**Crystals that contain fluorine: selection by minimum direct gap**

The aim is to find, among 10 crystals that contain fluorine, one with a minimum direct gap of 3.751 eV to within 0.200 eV. Candidates are calculated one after another using HSE06 in VASP. For the relaxation of the structures, which was done first, r2SCAN was used. For all candidates, the mean atomic mass is known already, as listed here.

```
candidate           structure  mean atomic mass (u)
Sr2Au2SeSF2              P4mm                  89.8
Cs2TiF6                 P-3m1                  47.5
BiF3                    Fm-3m                  66.5
Li2TiF6              P4_2/mnm                  19.5
SiF3                    Fm-3m                  21.3
GeF3                    Fm-3m                  32.4
Na3GaF6                 Fm-3m                  25.3
BaCuF3       cubic perovskite                  51.6
SnF3                    Fm-3m                  43.9
CoF2                 P4_2/mnm                  32.3
```

Previous results show a trend within crystals that contain fluorine: a higher mean atomic mass mostly goes with a smaller minimum direct gap. The search uses this to choose. First in line is Cs2TiF6. Its calculated minimum direct gap is 7.118 eV. Too high a result leads to Sr2Au2SeSF2, a candidate with a higher mean atomic mass (89.8 u). The calculation gives 1.334 eV. The last two results, on a straight line, point to a mean atomic mass near 72.1 u. Among the candidates not yet calculated, BiF3 (66.5 u) lies nearest and gives 5.861 eV. The search ended without a match. Based on the results gathered and the rule that guided the search, the wanted crystal was expected to have a mean atomic mass between 66.5 u and 89.8 u, yet none of the untried candidates fell within that range. The closest result was that of BiF3, at 5.861 eV.